Problem: which of 14 crystals of four elements has a density of states near the Fermi level of 0.686 states/eV per atom, within 0.030 states/eV per atom? We calculate the density of states near the Fermi level one candidate at a time, with optB88-vdW in VASP 6.6.1. Before these calculations, all structures had been relaxed with LDA.

Each candidate's mean atomic mass is given below. These values are known before the search begins.

| candidate | mean atomic mass (u) |
|---|---|
| CaMoS2Cl (I-4m2) | 47 |
| Hf3Ge2Sn2C3 (R3m) | 95 |
| CaMoSe2Cl (I-4m2) | 66 |
| CaMoTe2Cl (I-4m2) | 85 |
| HfSiSnC (P3m1) | 84 |
| Nb3Ge2Sn2C3 (R3m) | 70 |
| Sr2TiBiO6 (P4/mmm) | 53 |
| Sr2TiNbO6 (P4/mmm) | 41 |
| Si3Ge2Sn2C3 (R3m) | 50 |
| CsTiSeS (Pmm2) | 73 |
| Sr2TiTaO6 (P4/mmm) | 50 |
| MnFeCo3Pd3 (Pmmm) | 76 |
| CsTiTeSe (Pmm2) | 97 |
| CsTiSeO (Pmm2) | 69 |

Among crystals of four elements, a higher mean atomic mass mostly goes with a higher density of states near the Fermi level. This is known from earlier results. It helps us choose the next candidate. First we take CaMoTe2Cl. Its density of states near the Fermi level is 0.813 states/eV per atom. The last result lies above the target. We pick CsTiSeS, since its mean atomic mass of 73 u is lower. Its result is 0.686 states/eV per atom. The tolerance is met. We have found the crystal after two runs.